# Finding the biaxial strain in the (001) plane at which ThGe2 (I4_1/amd) reaches the wanted density of states near the Fermi level

The task is to find the biaxial strain in the (001) plane at which ThGe2 (I4_1/amd) has a density of states near the Fermi level of 0.38 states/eV per atom, within 0.01 states/eV per atom. I use r2SCAN calculations in the unnamed plane-wave code for it. Keep in mind that the setup allows -2.25, -1.5, -0.75 and 0 % and nothing else.

Starting at 0 %, I get a value of 0.52 states/eV per atom.

The first run was made at an extreme of the available settings, and the value obtained was too high. Only the settings on one side therefore remain, and −0.75 % is taken next. It gives 0.47 states/eV per atom.

A straight line through the last two results points to about −2.10 %. I run −2.25 %, the closest setting available, and it gives 0.38 states/eV per atom.

This meets the target 0.38 states/eV per atom within the tolerance, so no further runs are needed.